## Searching crystals of space group C2/m for a crystal with a chosen effective hole mass

Calculations with r2SCAN+D3(BJ) in the unnamed code, one candidate at a time, are used to find which of 13 crystals of space group C2/m has an effective hole mass of 0.84 mₑ, allowing 0.05 mₑ. What earlier calculations tell us about the band gap of the candidates is summarised in this table.

```
candidate,band gap (eV)
TiGeTe6,0.4
KHf2BiO6,3.4
Mg2V2O7,2.9
TiZnO3,2.3
Y3Sc4N7,0.4
HfSeS,0.9
KTi2BiO6,2.8
BiCl,0.7
Hf3Se2S4,1.1
KZr2BiO6,3.4
ZrTiZn2O6,2.7
LiAsI4,1.6
Si3CO8,3.7
```

The choice is guided by a trend seen in earlier results for crystals of space group C2/m: those with a larger band gap mostly have a larger effective hole mass as well. The first candidate is BiCl, and its effective hole mass comes out at 0.33 mₑ. The value lies below the target. A larger band gap is needed, and LiAsI4, with 1.6 eV, gives 0.89 mₑ. That is within the tolerance, so this crystal is the one the search was looking for, found after two runs.